Screening indium-doped crystals that contain tellurium by change in volume per atom

Target: a change in volume per atom of 0.529 %, within 0.050 %. The candidates are 13 indium-doped crystals that contain tellurium. Their change in volume per atom is calculated one by one with PET-OMAD-S in UPET.

For each candidate, the distance to the site's neighbours is known from previous calculations. The table collects these values.

```
candidate     crystal structure                                                                defect  mean distance to neighbours (Å)
SnTe                     I4/mmm     In-doped, +1% biaxial strain in the (001) plane, cell of 32 atoms                             3.14
ZnCu2GeTe4                  I-4                                            In-doped, cell of 40 atoms                             2.78
ZnCdHg2Te4                  I-4                                            In-doped, cell of 32 atoms                             2.82
ZnSnTeSe                    R3m                                            In-doped, cell of 28 atoms                             2.94
ZnCdTe2                    P3m1                                            In-doped, cell of 36 atoms                             2.80
MgCdTeS                     R3m                                            In-doped, cell of 28 atoms                             2.63
GeTe                        R3m  In-doped, −1.5% biaxial strain in the (0001) plane, cell of 32 atoms                             3.01
Sn4Pb2Te3Se3               P2/m                                            In-doped, cell of 24 atoms                             3.02
Cd4Te3Se                     Pm                                            In-doped, cell of 32 atoms                             2.75
MgHg4Te5                  I-4m2                                            In-doped, cell of 30 atoms                             2.82
GeSn4Te4Se                   Cm                                            In-doped, cell of 30 atoms                             3.10
CdTe                zinc blende                                            In-doped, cell of 32 atoms                             2.82
CdHgTeSe                    R3m                                            In-doped, cell of 28 atoms                             2.75
```

Among indium-doped crystals that contain tellurium, a larger distance to the site's neighbours mostly goes with a smaller change in volume per atom. Earlier results show this. The choice of candidate follows from it.

The search starts with In-doped MgCdTeS. The result is 0.899 %. The result is too high. Next comes In-doped Cd4Te3Se, with a larger distance to the site's neighbours of 2.75 Å. Its value is 0.652 %. This lies above the target. The search moves to a larger distance to the site's neighbours. The candidate is In-doped ZnCu2GeTe4 (2.78 Å), and it gives 0.737 %. The value for In-doped ZnCu2GeTe4 lies further off than before. Other things besides the distance to the site's neighbours matter. The search proceeds. To bring the value down, a candidate with a larger distance to the site's neighbours is taken: In-doped ZnCdHg2Te4, at 2.82 Å. The result is 0.541 %. The match is found. The search ends here, after four runs.